### The strain along [001] under uniaxial stress needed for a chosen mean nearest-neighbour distance in ZnSiAs2 (I-42d)

Target: a mean nearest-neighbour distance of 2.402 Å for ZnSiAs2 (I-42d), with a tolerance of 0.001 Å. We vary the strain along [001] under uniaxial stress and calculate each case with PET-MAD-S 1.6 in UPET. The available runs are at 0, +1.2, +2.4 and +3.6 % only.

Run one, at 0 %: 2.391 Å. So far the result is too low. The physics helps here: stretching a crystal usually moves its atoms apart. Following that, we run +1.2 % and obtain 2.395 Å.

Drawing a line through the last two points puts the target near +3.3 %. We take +3.6 %, the closest option, and get 2.404 Å. The target lies between the results at +1.2 % and +3.6 %, so we try +2.4 % in between. It gives 2.399 Å. So the search ends without a match. +2.4 % and +3.6 % are adjacent settings that bracket 2.402 Å, but neither is close enough. Of the two, +3.6 % is closer, giving 2.404 Å. A linear estimate puts the crossing at about +3.1 %.